Goal: find the pressure at which SiO2 (P3_221) has a density of 2.586 g/cm³ (±0.040 g/cm³). All runs used PBEsol in VASP. Runs are only available at 0, 4, 8 and 16 GPa.

A first run at 4 GPa gives 2.844 g/cm³.

So far the result is too high. Because pressure raises the density, the setting moves to 0 GPa, which gives 2.579 g/cm³.

That is close enough, so the search stops after two runs.

Between the runs, exactly 2.586 g/cm³ corresponds to about 0.11 GPa by interpolation.